We look for the biaxial strain in the (001) plane at which Ag3Sb (Pmm2) has a density of 9.378 g/cm³. A difference of 0.004 g/cm³ is allowed. The runs use r2SCAN in VASP 6.6.1. The choice is limited to 0, +0.5, +1 and +1.5 %. A run at a setting in between is not possible.

We start at +1.5 %. The result is 9.295 g/cm³. From physics we know that stretching a crystal usually lowers its density. The current value is too low, so we move to +0.5 %. The result is 9.348 g/cm³. We draw a straight line through the last two results. It meets the target near −0.07 %. We run at 0 %, the closest setting, and get 9.379 g/cm³. That is within the tolerance, so the search stops here.